The aim was a mean nearest-neighbour distance of 2.097 Å for SrTiO3 (cubic perovskite), to within 0.001 Å, by adjusting the pressure. The calculations used AM05 in SIESTA. Runs are possible at 0, 1.5, 3 and 4.5 GPa and at no other settings.

At 0 GPa, the calculation gives 2.114 Å. At this point the result is too high. It is known that pressure usually brings the atoms closer together, so the search moves to 3 GPa. This gives 2.103 Å. Linearly, the target would be reached at about 4.6 GPa. The nearest setting available is 4.5 GPa, and it yields 2.097 Å. With the result inside the tolerance, the search stops at this point.